Target: a mean nearest-neighbour distance of 2.96 Å within 0.02 Å, among 9 crystals of space group Pm-3m. Each candidate is calculated in turn with PBEsol in VASP 6.6.1.

The table gives the mean atomic mass, already known, for every candidate.

| candidate | mean atomic mass (u) |
|---|---|
| Ti3InGe | 66 |
| Ni3PtSi8 | 50 |
| Mn3NCl3 | 41 |
| K4BrF3 | 37 |
| Mn4Co8Pb3Sb | 90 |
| Ba3GeSe4 | 100 |
| CoMo15 | 94 |
| Te3Se5 | 97 |
| BaCd3O4 | 67 |

In earlier results for crystals of space group Pm-3m, the mean nearest-neighbour distance is mostly larger where the mean atomic mass is higher. Candidates are chosen accordingly. First candidate: Ni3PtSi8, giving 2.36 Å. To bring the value up, Ba3GeSe4 with a higher mean atomic mass (100 u) is calculated next: 3.20 Å. By a straight line through the last two results, the target lies at a mean atomic mass of about 86 u. Mn4Co8Pb3Sb (90 u) is nearest and yields 2.56 Å. The last two results, joined by a straight line, reach the target at a mean atomic mass of about 96 u. Of the remaining crystals, Te3Se5 with 97 u is closest. It gives 2.93 Å. Mean atomic mass of the wanted crystal, as inferred from the results and the search rule: between 97 u and 100 u. No untried candidate lies in this range, so the search stops here. The closest value, 2.93 Å, belongs to Te3Se5.